Using PBEsol in VASP 6.6.1, we seek the biaxial strain in the (010) plane for which the mean nearest-neighbour distance of SiGe (Pmma) comes to 2.3494 Å, allowing a tolerance of 0.0020 Å. Runs were possible at -3, -2, -1 and 0 % and at no other settings, which limits the question to these points.

We begin at 0 %, which yields 2.3826 Å. The value so far was too high. Because stretching a crystal usually moves its atoms apart, the next run used -2 %, which gave 2.3593 Å.

A straight line through the last two runs reaches the target at about -2.8 %. The nearest available setting is -3 %, which gives 2.3499 Å. That is close enough to the target of 2.3494 Å, and the search is complete after three runs.